Which of 11 crystals that contain thorium has a bulk modulus of 102 GPa, within 1 GPa? The bulk modulus is calculated with r2SCAN in the unnamed code, one candidate at a time. For each candidate, the mean nearest-neighbour distance was obtained in earlier calculations. The values are collected here.

\begin{tabular}{lrr}
\hline
candidate & structure & mean nearest-neighbour distance (Å) \\
\hline
Th2InH4 & I4/mcm & 2.2384 \\
ThPt3 & Cu3Au type & 2.9818 \\
ThPb3 & Cu3Au type & 3.4612 \\
Th5Sn3 & P6\_3/mcm & 3.2200 \\
ThPb2 & P4/nmm & 3.2438 \\
ThLaAg4 & P6/mmm & 2.9694 \\
ThAs2 & P4/nmm & 2.9595 \\
Th2AlH4 & I4/mcm & 2.2134 \\
ThLuAl6 & P-6m2 & 2.8250 \\
ThSbTe & P4/nmm & 3.2414 \\
ThGa & Cmcm & 2.8754 \\
\hline
\end{tabular}

In earlier results for crystals that contain thorium, crystals with a larger mean nearest-neighbour distance mostly show a lower bulk modulus. That is the rule used here to select candidates. First, ThAs2 is calculated, giving 97 GPa. Since the result is too low, we pick a crystal with a smaller mean nearest-neighbour distance, namely ThLuAl6 (2.8250 Å), and get 84 GPa. Contrary to the rule of thumb, the result for ThLuAl6 lies further from the target, which shows that mean nearest-neighbour distance is not all that matters. We carry on. Since the result is too low, we pick a crystal with a smaller mean nearest-neighbour distance, namely Th2InH4 (2.2384 Å), and get 99 GPa. With the value below the target, Th2AlH4 is chosen for its smaller mean nearest-neighbour distance of 2.2134 Å. It yields 101 GPa. This crystal matches the target of 102 GPa within the tolerance, so it is the one we were looking for.